# Worked example: which share of Ge replaced by Sn yields the wanted band gap for GeC (single layer)

The task is to find the share of Ge replaced by Sn that brings the band gap of GeC (single layer) to 2.60 eV, within 0.04 eV. Each run is a calculation with HSE06 in VASP. Before these calculations, all structures had been relaxed with PBEsol. Runs are possible only at the settings 0, 25, 50, 75 and 100 %.

At 25 %, the calculation gives 2.85 eV.

The result is above the target. To learn which way the value moves, we run at 0 %. This gives 2.87 eV.

Going that way made things worse. So we go the other way, to 50 %, and obtain 2.58 eV.

This lies within the tolerance, so we are done.